Which of 13 crystals that contain zinc has a minimum direct gap of 1.46 eV, within 0.06 eV? The minimum direct gap is calculated with LDA in GPAW 26.7.0, one candidate at a time. Geometries were taken from a prior relaxation with PBE. Below, each candidate is listed with its known mean atomic mass.

| candidate | mean atomic mass (u) |
|---|---|
| ZnSnF6 (Pm) | 37.3 |
| ZnSnO3 (R-3) | 46.4 |
| Zn2TeS (P-4m2) | 72.6 |
| MgZnO2 (Pmc2_1) | 30.4 |
| ZnCd4HgS6 (Cm) | 75.7 |
| ZnCdSn2O6 (R3) | 51.1 |
| ZnSnO3 (R32) | 46.4 |
| ZnS (P6_3mc) | 48.7 |
| MgZn2SeS2 (P3m1) | 49.7 |
| ZnBe3TeSe2S (Cm) | 51.3 |
| ZnSiN2 (P3m1) | 30.4 |
| ZnCd3Se3S (R3m) | 83.9 |
| MgZnGe2O4 (Pm) | 37.4 |

The choice among crystals that contain zinc is guided by earlier results. Within crystals that contain zinc, a higher mean atomic mass mostly comes with a smaller minimum direct gap.

For ZnCdSn2O6, the first candidate, the minimum direct gap comes out as 0.99 eV.

Too low, so the search moves to a lower mean atomic mass. MgZnGe2O4, with 37.4 u, gives 2.33 eV.

The target lies below this value, so MgZn2SeS2, at a higher mean atomic mass of 49.7 u, is calculated next: 1.43 eV.

This is the crystal sought. The search took three runs.